### Share of Hg replaced by Zn as a means of setting the volume per atom of Hg4Te3S (Pmm2)

This entry records the search for the share of Hg replaced by Zn at which the volume per atom of Hg4Te3S (Pmm2) reaches 27.500 Å³, within 0.300 Å³. Each run is a Stillinger-Weber calculation performed in LAMMPS 22 Jul 2025. Calculations are available only at the following settings: 0, 25, 50, 75 and 100 %.

The initial setting is 50 %, and the corresponding result is 28.455 Å³. The value is too high, and one run alone does not indicate how the setting should change. A second calculation at 25 % yields 29.996 Å³.

From the last two runs, a linear estimate puts the target at about 65 %. Of the settings available, 75 % lies closest, and there the result is 27.340 Å³. This is close enough to the target of 27.500 Å³ to satisfy the tolerance. The search therefore ends, having required three runs.